Tuning the volume per atom of CuBr (zinc blende) through the biaxial strain in the (111) plane

At which biaxial strain in the (111) plane does CuBr (zinc blende) attain a volume per atom of 22.828 Å³ within 0.030 Å³? I address this question with r2SCAN in VASP. Only the settings -1, 0, +1 and +2 % could be computed, so the answer has to be chosen from among them.

A first calculation at 0 % results in 22.625 Å³.

At this point my result was too low. It is known that stretching a crystal usually gives it more volume, so the next setting I chose was +1 %, and it yielded 22.821 Å³.

This is close enough to 22.828 Å³ to meet the tolerance, and I stopped there.